### Picking one of the crystals that contain gold to match a formation energy

Target: formation energy equal to −0.159 eV/atom within 0.020 eV/atom, among 12 crystals that contain gold. Method WC, code Quantum ESPRESSO 7.5, one candidate per run.

Each candidate already has a calculated volume per atom from earlier work. These are the values:

```
candidate     structure  volume per atom (Å³)
In2Ni2Au           P3m1                  16.6
LaAu2            P6/mmm                  23.4
MnAu          CsCl type                  15.9
In2AuPd2           P3m1                  19.0
In2Cu2Au           P3m1                  17.5
AlInAu6          P4/mmm                  17.3
Au3Pd5           I4/mmm                  15.6
Ga2Au      antifluorite                  18.9
ZnAu          CsCl type                  15.4
AuPd2Sn          P4/mmm                  16.6
In2Au      antifluorite                  23.4
LiMgAuSn          F-43m                  18.2
```

In crystals that contain gold, the volume per atom and formation energy have mostly moved in opposite directions in earlier results: a larger volume per atom, a lower formation energy. That is used to pick the next candidate.

First candidate: Au3Pd5, with a formation energy of −0.066 eV/atom. Too high. Moving to a larger volume per atom, I ran In2Ni2Au (volume per atom 16.6 Å³) and got −0.164 eV/atom. That is close enough to −0.159 eV/atom to be within the tolerance, so this crystal is the one sought.